# Finding the share of As replaced by Bi that gives YAs (rock salt) a target longitudinal speed of sound

Calculations with PBEsol in VASP are used to find out at which share of As replaced by Bi the longitudinal speed of sound of YAs (rock salt) equals 4.3 km/s, to within 0.1 km/s. Runs are available only at the following settings: 0, 25, 50, 75 and 100 %.

The first run, at 100 %, gives 3.6 km/s. Because the first run was made at an extreme setting and came out too low, every remaining choice lies on one side of it. The workflow therefore moves to 75 %, and this run returns 3.9 km/s. A linear estimate from the last two results places the target near 42 %. The next run is therefore at 50 %, the closest setting available, and it gives 4.2 km/s. That is close enough to the target of 4.3 km/s, and the search stops after three runs.